Target: a volume per atom of 26.15 Å³ ± 0.02 Å³ for Al2SbAs (F-43m), by adjusting the biaxial strain in the (001) plane. Calculations: MACE-MPA-0, MACE. Runs are only possible at the settings -1.5, -1, -0.5 and 0 %.

Starting at 0 %, the result is 26.37 Å³. So far the result is too high. It is known that stretching a crystal usually gives it more volume, so -1 % is the next setting to try. It gives 26.14 Å³.

The result lies within the tolerance, and the search ends after two runs. By interpolation, the setting for exactly 26.15 Å³ is about -0.957 %.